**CdTe (wurtzite): reaching a target mean nearest-neighbour distance by varying the shear strain between [11-20] and [1-100]**

Which shear strain between [11-20] and [1-100] gives CdTe (wurtzite) a mean nearest-neighbour distance of 2.839 Å? A result within 0.001 Å counts as a hit. Runs are made with mBEEF in VASP. Settings in between cannot be run. The allowed settings are 0, +1.5, +3 and +4.5 %.

The first run is at 0 %. It gives 2.845 Å. The first run sits at one end of the available settings. Its value is too high. Settings on one side remain to be tried. Next comes +3 %, with a result of 2.839 Å. The tolerance is met. The search took two runs in total.